Tuning the volume per atom of ZrRe2 (P6_3/mmc) by share of Zr replaced by Ti

The aim is to find the share of Zr replaced by Ti at which the volume per atom of ZrRe2 (P6_3/mmc) reaches 16.4 Å³, within 0.1 Å³. This is determined by calculations with r2SCAN in the unnamed code. Results may be obtained at 0, 25, 50, 75 and 100 %, but not at intermediate or other settings.

The first run, at 50 %, gives 16.8 Å³. With the value too high and the trend unknown, the next run is placed at 75 %, giving 16.4 Å³. As this is within the tolerance of the target value, no further runs were made. The search required two runs.